The search covered 15 crystals of space group R3, and the aim was a band gap of 4.71 eV, within 0.10 eV. The band gap was obtained for each candidate in turn with LDA in FLEUR MaX-R8.1. The crystal structures had been relaxed beforehand with PBEsol.

The table below lists the mean atomic mass of the candidates, which was known before the search began.

| candidate | mean atomic mass (u) |
|---|---|
| AlGa3O6 | 33 |
| Na5Li3HfO6 | 27 |
| MgTiSb2S6 | 51 |
| Nb3V3GaGe | 72 |
| Al3InO6 | 29 |
| Na2NbBiO6 | 44 |
| Co3IrSi4 | 60 |
| Ti3V3GaGe | 55 |
| AlGa2InO6 | 38 |
| TiCdSb2S6 | 60 |
| BaSrLaRuO6 | 56 |
| Al2Ga3Bi3O12 | 54 |
| HfZn2SiO6 | 43 |
| Zr3Hf3C2N2 | 86 |
| Al3GaO6 | 25 |

The selection was guided by earlier results for crystals of space group R3, in which the band gap was mostly smaller where the mean atomic mass was higher.

The first crystal calculated was TiCdSb2S6. Its band gap came out at 0.72 eV. The value lay below the target. The next candidate therefore had a lower mean atomic mass: Al3GaO6, with 25 u, which gave 4.77 eV. It was thus the crystal that had been looked for, with a result matching the target of 4.71 eV.